Using SevenNet with SevenNet-l3i5, the search determines the biaxial strain in the (001) plane at which the mean nearest-neighbour distance of AlGa3O6 (Cm) equals 1.8728 Å, within a tolerance of 0.0005 Å. Calculations are limited to a fixed set of settings, namely -1.5, -1, -0.5 and 0 %.

The search begins at 0 %, where the calculation gives 1.8761 Å. It is known that stretching a crystal usually moves its atoms apart. With the value so far too high, the workflow continues on the side this indicates and calculates −0.5 %, which yields 1.8729 Å. After two runs, the setting −0.5 % gives 1.8729 Å, close enough to 1.8728 Å to end the search.